We ask what pressure brings the lattice parameter b of Al2AsP (Cm) to 3.8789 Å, allowing a deviation of 0.0040 Å. The answer is sought through calculations with MACE-MPA-0 in MACE 0.3.16. The search is confined to the settings 0, 1.5, 3 and 6 GPa, since these are the only ones at which a run can be made.

A first calculation at 0 GPa yields 3.9581 Å. It is known that pressure usually shortens the lattice parameters. With the current value too high, this fixes the side on which the search must continue, and the run with 1.5 GPa returned 3.9372 Å. Drawing a straight line through the last two points, one expects the target near 5.7 GPa. The run at 6 GPa, the nearest setting to this, yields 3.8805 Å. That is close enough to 3.8789 Å, so no further run is needed.